One at a time, candidates from 13 crystals that contain antimony are calculated with PBE in CP2K 2026.2 until one shows an effective electron mass of 0.251 mₑ, within 0.050 mₑ. All structures used here had first been relaxed with PBEsol.

Earlier calculations give the band gap of each candidate, as listed below.

| candidate | band gap (eV) |
|---|---|
| TaSbO5 (Cmcm) | 1.3 |
| SrSb2O6 (P-31m) | 3.0 |
| Al4GaInSb6 (P3m1) | 0.3 |
| AlGaInSb3 (Cm) | 0.3 |
| Sr2NbSbO6 (Amm2) | 2.7 |
| Al8SbAs3P4 (R3m) | 0.9 |
| Al4InSb2As3 (R3m) | 0.5 |
| La2TaSbO8 (Cm) | 3.0 |
| Al2Ga3Sb4As (Imm2) | 0.3 |
| RbSbO2 (C2/c) | 2.2 |
| Al2In3SbAs4 (Cm) | 0.4 |
| Al6GaSb7 (I-4m2) | 1.0 |
| Al5Sb2P3 (I-4m2) | 0.9 |

Previous results for crystals that contain antimony show band gap and effective electron mass rising mostly together, those with a larger band gap having a larger effective electron mass. This guides the selection. The calculation for the first candidate, La2TaSbO8, yields 1.405 mₑ. Too high a result calls for a smaller band gap. The choice falls on Al8SbAs3P4, whose band gap is 0.9 eV, and it gives 0.277 mₑ. This crystal is therefore the one sought, and the search ends.